Adjustment of pressure for a prescribed lattice parameter c of CuAu (P4/mmm)

At which pressure does the lattice parameter c of CuAu (P4/mmm) reach 3.4262 Å, within 0.0080 Å? This is determined by calculations with r2SCAN in VASP 6.6.1. No settings other than 0, 5, 10 and 20 GPa were considered in the calculations.

At 0 GPa, the first run yields 3.5764 Å. The next run used 5 GPa, which gave 3.5339 Å. This setting was chosen on the side indicated by physics, since pressure usually shortens the lattice parameters and the preceding value was too high.

A linear estimate through the last two results gives about 17.7 GPa. The closest available setting, 20 GPa, is used next and yields 3.4240 Å. This value lies within the tolerance, so the search was concluded after three runs.

All runs described above are listed in the table below, in the order in which they were carried out.

```
pressure (GPa)   c (Å)
0               3.5764
5               3.5339
20              3.4240
```